The task is to tune the share of O replaced by S for W2MoO9 (Cmmm) until its bulk modulus is 125.58 GPa, give or take 2.00 GPa. Each run is a PET-MAD-S 1.6 calculation in UPET. The available settings are 33.3, 66.7, 88.9 and 100 %. No other values can be run.

First run: 66.7 %. Result: 103.96 GPa. The result lies below the target. To see which way to move, we run at 33.3 %. The value there is 124.63 GPa. This meets the target of 125.58 GPa. The search took two runs.